### The biaxial strain in the (001) plane at which Si3Ge2 (C2/m) has the wanted strain normal to the plane

I looked for the biaxial strain in the (001) plane at which the strain normal to the plane of Si3Ge2 (C2/m) hits 1.042 % (tolerance 0.200 %), using Tersoff in LAMMPS. Runs are only available at -2.4, -1.2, +1.2 and +2.4 %.

The first run, at +2.4 %, gives -1.932 %. So far the result is too low. Because a crystal that is stretched in a plane usually gets thinner across it, the setting moves to -1.2 %, which gives 0.993 %. That is close enough, so the search stops after two runs.